The task is to find the pressure at which MgGeO2 (Amm2) has a minimum direct gap of 1.39 eV, within 0.01 eV. Each trial is an LDA calculation in SIESTA. We are restricted to the settings 0, 5, 10 and 15 GPa, since runs are possible at these and at no others.

At 15 GPa the calculation gives 1.32 eV.

With the first run made at a limit of the range and its value too low, settings on only one side are left for consideration. 5 GPa is selected next. The result is 1.39 eV. This lies within the tolerance, so we are finished after two runs.